## A search of crystals that contain niobium for a given density of states near the Fermi level

The target is a density of states near the Fermi level of 0.58 states/eV per atom, within 0.01 states/eV per atom. The candidates are 10 crystals that contain niobium. They are calculated one after the other with HSE06 in the unnamed code. For each candidate, the volume per atom is known from earlier calculations. The table shows these values.

\begin{tabular}{lrr}
\hline
candidate & structure & volume per atom (Å³) \\
\hline
NbMo2Si6 & C222 & 13.6 \\
Ti3Nb3SiGe2 & P-62m & 16.0 \\
NbMo3 & Fm-3m & 15.9 \\
Nb2GaC & R-3m & 14.5 \\
HfNbMo2N4 & P4/mmm & 10.5 \\
Ta2NbVN4 & Pmm2 & 10.1 \\
Nb2MoCN2 & I4/mmm & 10.5 \\
NbCu2 & Immm & 13.9 \\
Ti3NbGe2 & I4mm & 16.1 \\
NbS & WC type & 15.3 \\
\hline
\end{tabular}

The choice is guided by earlier results. For crystals that contain niobium, a larger volume per atom mostly means a higher density of states near the Fermi level. The first candidate is NbS. Its density of states near the Fermi level comes out at 0.51 states/eV per atom. The value falls short. A larger volume per atom should help, so Ti3NbGe2 (16.1 Å³) is next. It gives 0.58 states/eV per atom. Ti3NbGe2 meets the target with 0.58 states/eV per atom. That took two runs.